Target: a mean nearest-neighbour distance of 1.8033 Å (within 0.0005 Å) for NbVO5 (Pm). The biaxial strain in the (001) plane is varied and each setting is calculated with PBEsol in Quantum ESPRESSO. The entries for this crystal cover -0.8, 0, +0.8 and +1.6 % and no other settings.

The search begins at 0 % with a result of 1.8071 Å.

So far the value is too high. It is known that stretching a crystal usually moves its atoms apart. Accordingly −0.8 % is tried next and yields 1.8033 Å.

This meets the target: at −0.8 % the result is 1.8033 Å, after two runs.